Finding the share of Te replaced by Se that gives Cd5Te4S (R3m) a wanted density

The aim is to find the share of Te replaced by Se at which Cd5Te4S (R3m) has a density of 5.426 g/cm³, to within 0.008 g/cm³. Runs are made with r2SCAN in VASP 6.6.1. Possible runs are restricted to the settings 0, 25, 62.5, 75 and 100 %.

At 25 % the result is 5.503 g/cm³. The result lies above the target. To find the direction, a second point is calculated at 75 %. It gives 5.420 g/cm³. This is within the tolerance, so the search stops here.